Finding the biaxial strain in the (0001) plane that gives La2ZnP2Te (P-6m2) a chosen mean nearest-neighbour distance

I tried to determine the biaxial strain in the (0001) plane at which La2ZnP2Te (P-6m2) reaches a mean nearest-neighbour distance of 2.636 Å, allowing a deviation of 0.001 Å. All runs were done with PBE in VASP 6.6.1. Only -0.75, 0, +0.75 and +1.5 % could be used as settings in my runs.

For a starting point I chose +0.75 %. This gave 2.645 Å.

Because stretching a crystal usually moves its atoms apart, and my value was too high, I tried 0 % next and obtained 2.640 Å.

From a linear estimate based on the last two runs, the target should be at about -0.60 %. I ran the closest available setting, -0.75 %, and got 2.635 Å.

The result is within the tolerance, which ended the search after three runs.

All of the runs from this section are summarised below in the order they were made.

```
strain (%)  mean nearest-neighbour distance (Å)
0.75                                      2.645
0                                         2.640
-0.75                                     2.635
```